Target mean nearest-neighbour distance: a search over crystals of space group C2/c

Target: a mean nearest-neighbour distance of 1.963 Å, within 0.030 Å, among 11 crystals of space group C2/c. Candidates are computed one by one using PBEsol in VASP.

Each candidate with its known mean atomic mass:

| candidate | mean atomic mass (u) |
|---|---|
| Ca2VN3 | 28.9 |
| AsO2 | 35.6 |
| CO2 | 14.7 |
| GeO2 | 34.9 |
| AuSn2Sb2 | 135.6 |
| SiO2 | 20.0 |
| GdNbO4 | 52.4 |
| CaFeSi2O6 | 24.8 |
| LaScO3 | 46.4 |
| Sc3Ga2InN6 | 39.4 |
| YSc2N3 | 36.8 |

Among crystals of space group C2/c, a higher mean atomic mass has mostly gone with a larger mean nearest-neighbour distance in earlier results. The choice follows this.

The search begins with AuSn2Sb2, at 2.844 Å.

Above the target, hence GdNbO4 next, whose mean atomic mass of 52.4 u is lower. Result: 1.958 Å.

This lies close enough to the target of 1.963 Å, which makes this crystal the answer.